## Finding the biaxial strain in the (010) plane that gives AlGa2InP4 (Cm) the wanted in-plane stress

For AlGa2InP4 (Cm), we search for the biaxial strain in the (010) plane that gives an in-plane stress of 2.320 GPa within 0.300 GPa, calculating each setting with PBE in VASP. Keep in mind that calculations are available only at -2, -1, +1 and +2 %, so the answer has to be one of these settings.

Starting at -1 %, we find -1.609 GPa. So far the result is too low. Recall that more stretching needs more tensile stress. Following that, we try +1 % next and obtain 1.543 GPa. Not far enough yet. A run further along, at +2 %, yields 3.010 GPa. No setting meets the tolerance. The target of 2.320 GPa lies between the results for +1 % and +2 %, which are neighbouring settings, but neither result is close enough. The closer of the two is +2 %, with 3.010 GPa. A straight line between the two results reaches 2.320 GPa at about +1.5 %.